The target is a band gap of 3.360 eV for MgH2 (rutile), with a tolerance of 0.003 eV, and the setting to be varied is the thickness of a film with (001) faces. The calculations are done with PBE+D3 in SIESTA. Structural relaxation had been carried out with PBE before the properties were calculated. It should be kept in mind that the runs are restricted to the settings 6, 9, 12 and 15 Å.

The first calculation, at 9 Å, gives 3.387 eV.

With the value above the target and only one run available, it is not clear in which direction to proceed, so the setting is tried at 12 Å as well. This gives 3.362 eV. The value now agrees with the target of 3.360 eV within the tolerance, and the search is complete after two runs.